Question: which of 14 point defects in crystals that contain zinc has a change in volume per atom of 3.929 %, within 0.200 %? The change in volume per atom is calculated for one candidate at a time, with PBE+D3 in SIESTA.

Each candidate already has a calculated distance to the site's neighbours. These are:

```
candidate	crystal structure	defect	mean distance to neighbours (Å)
Zn2CdO3	P3m1	In-doped, cell of 36 atoms	2.097
Cu2ZnSnS4	I-4	6.25% Cl	2.584
LiZnP	half-Heusler	25% Ga	2.535
ZnO	wurtzite	12.5% Al	1.832
HgZnTe2	P6_3mc	6.25% P	2.374
MgZn3O4	I-42m	In-doped, cell of 32 atoms	2.139
Ba2ZnN2	Immm	10% C, −1% biaxial strain in the (100) plane	1.862
Mg6ZnSnO8	C2/m	8.33% Al	1.946
ZnHgS2	P3m1	12.5% Sb	2.691
MgZnO2	Cm	11.1% La, −2% biaxial strain in the (10-10) plane	2.266
Zn2SeS	R3m	25% P	2.333
MgZn2CdO4	R3m	6.25% P	2.383
Mg2Zn3O5	R3m	6.67% N	1.968
ZnCd2SeS2	Imm2	25% In	2.640
```

For point defects in crystals that contain zinc, earlier results link a larger distance to the site's neighbours with a larger change in volume per atom in most cases. Candidates are picked with this in mind.

Starting with ZnO with 12.5% Al, the change in volume per atom comes out at -0.239 %. The result lies below the target. The next candidate therefore has a larger distance to the site's neighbours: MgZn2CdO4 with 6.25% P, at 2.383 Å, which gives 2.572 %. By a straight-line estimate the target lies at a distance to the site's neighbours of about 2.649 Å. Next is ZnCd2SeS2 with 25% In (2.640 Å), the closest left: 3.596 %. To bring the value up, ZnHgS2 with 12.5% Sb is chosen (distance to the site's neighbours 2.691 Å, larger). Result: 3.780 %. That matches. Search done after four runs.